The volume per atom of Na2Te (antifluorite) is to be brought to 32.76 Å³ (tolerance 0.02 Å³) by varying the strain along [001] under uniaxial stress. Each run uses PET-OMat-S in UPET 0.3.1. The calculations can be done at -3, -2, -1 and 0 % and at no other settings.

The first calculation, at 0 %, yields 32.89 Å³. So far the value is too high. The next run uses −1 %, chosen because stretching a crystal usually gives it more volume. It gives 32.76 Å³. The target was 32.76 Å³, and this result is within tolerance. Done.